### Searching among crystals that contain platinum for a target mean nearest-neighbour distance

We search 14 crystals that contain platinum for one whose mean nearest-neighbour distance equals 1.887 Å within 0.020 Å. Each candidate requires a calculation with PBE, carried out in VASP 6.6.1.

The candidates and their known mean atomic mass are as follows.

| candidate | structure | mean atomic mass (u) |
|---|---|---|
| Li2Pd2PtSN8 | C2/m | 40.4 |
| NiPtSi | P6_3/mmc | 94.0 |
| CdPtAs2 | R3m | 114.3 |
| Pt2Si3 | P-3m1 | 94.9 |
| CoCuPt2 | P-6m2 | 128.2 |
| FeNi9Pt2 | P4/mmm | 81.2 |
| Fe3Ni2Pt | Cmmm | 80.0 |
| Pt4Ru | I4/mmm | 176.3 |
| CoCuAgPt | Pmmm | 106.4 |
| NiPt3Si3Ge | Pm | 100.1 |
| CoNiPtSi6 | Imm2 | 53.5 |
| MnFePd5Pt | Pmmm | 104.7 |
| LaFePtGe2 | I-4m2 | 107.0 |
| PtBi2 | P31m | 204.3 |

Earlier results for crystals that contain platinum show that those with a higher mean atomic mass mostly have a larger mean nearest-neighbour distance. This guides the choice of the next candidate.

We begin with MnFePd5Pt, which gives 2.742 Å.

The value is above the target, which points to a lower mean atomic mass. Accordingly, Li2Pd2PtSN8 (mean atomic mass 40.4 u) is calculated and gives 1.896 Å.

With this value the target of 1.887 Å is met within the tolerance, and this crystal is taken as the one sought.